At which pressure does VBrCl (Cm) have a change in volume per atom of -1.952 %, within 0.200 %? To be answered by PBE+D3(BJ) calculations in the unnamed plane-wave code. Runs are available only at 0.5, 1, 1.5 and 2 GPa.

Start at 1.5 GPa. Result: -5.219 %. To see which way to go from a value that is too low, run at 1 GPa. It gives -3.744 %. From a linear fit to the last two runs, target near 0.39 GPa. Closest setting 0.5 GPa gives -2.042 %. The result is close enough to -1.952 %. Search ends.